At what share of S replaced by Te does the lattice parameter a of MoS2 (R3m) come to 3.283 Å, within 0.030 Å? To find out, we ran rev-vdW-DF2 calculations in VASP at several settings. The calculations can only be carried out at 0, 12.5, 62.5, 75 and 100 %, so the answer has to come from among these settings.

The first run, at 75 %, gives 3.430 Å. Since the value is too high and one point alone gives no direction, we try 62.5 % next, which yields 3.380 Å.

The direction is right but the step was too small. Going further to 0 % gives 3.170 Å. A linear estimate based on the last two runs suggests about 34 %, so the next run is at 12.5 %, which comes out at 3.206 Å. The target of 3.283 Å lies between the results for 12.5 % and 62.5 %, two neighbouring settings, and neither is close enough to count. The search therefore ends with 12.5 % as the closest setting, at 3.206 Å. Linear interpolation between the two results suggests the target would be reached at about 35 %.